### Screening sheets that contain selenium for a specified electron affinity

Among 11 sheets that contain selenium, an electron affinity of 4.905 eV, within 0.050 eV, is sought. Each candidate is calculated in turn with HSE06+D3(BJ) in VASP 6.6.1. Before these calculations, each structure was relaxed with PBE+D3(BJ).

The table gives the band gap of every candidate from earlier calculations.

| candidate | form | band gap (eV) |
|---|---|---|
| InSe | 3 layers | 1.522 |
| Sb2Te2Se | 2 layers | 0.603 |
| GeAsSe | 3 layers | 2.353 |
| Bi2Se2S | turned 180°, Se over Bi | 1.009 |
| SnSeS | 2 layers | 1.482 |
| GaInSe2 | 2 layers | 1.796 |
| GeSn2Se6 | 2 layers | 0.869 |
| GaSe | 4 layers | 1.949 |
| Sb2Se3 | 3 layers | 0.340 |
| As2Se3 | 2 layers | 0.853 |
| Sb4Se3S3 | 2 layers | 1.480 |

Earlier results for sheets that contain selenium show that a larger band gap mostly goes with a smaller electron affinity. This guides the choice of candidates. The search starts with InSe, which gives 4.356 eV. The value lies below the target, so GeSn2Se6 is chosen for its smaller band gap, 0.869 eV. It yields 5.412 eV. The last two results, joined by a straight line, suggest a band gap of about 1.183 eV. The nearest candidate still available is Bi2Se2S at 1.009 eV. It gives 4.937 eV. The result is within the tolerance. This crystal is the one sought, found after three runs.